## Screening of crystals that contain lanthanum for minimum direct gap

Which of 10 crystals that contain lanthanum has a minimum direct gap of 5.083 eV, to within 0.020 eV? To answer this, the minimum direct gap is calculated for individual candidates in turn, using HSE06 in the unnamed plane-wave code. The calculations were performed on structures that had been relaxed beforehand with LDA. The table below lists the known mean atomic mass for each candidate.

```
candidate         structure  mean atomic mass (u)
KLaZr2O6              I-42m                    46
La2YScO6                 Cm                    51
LaAl2BiO6            P4/mmm                    50
LaLuAl2O6            P4/mmm                    46
La3LuO6                  Cm                    69
La3ScO6                  Cm                    56
LaAlO3     cubic perovskite                    43
La3YO6                   Cm                    60
LaYAl2O6             P4/mmm                    38
LaYO3                  C2/m                    55
```

Previous results for crystals that contain lanthanum suggest that a higher mean atomic mass is mostly accompanied by a larger minimum direct gap. The next candidate is chosen on this basis.

The search begins with La3LuO6. Its minimum direct gap is calculated as 5.524 eV.

Since the result exceeds the target, the next candidate should have a lower mean atomic mass. This is LaYO3 (55 u), which gives 5.526 eV.

The value for LaYO3 departs from the target in the direction opposite to that expected. Factors other than the mean atomic mass are therefore involved. The search is continued. With the result too high, a candidate with a lower mean atomic mass is selected, namely LaYAl2O6 at 38 u. It yields 5.077 eV.

This is the crystal in question, and no further candidates are examined.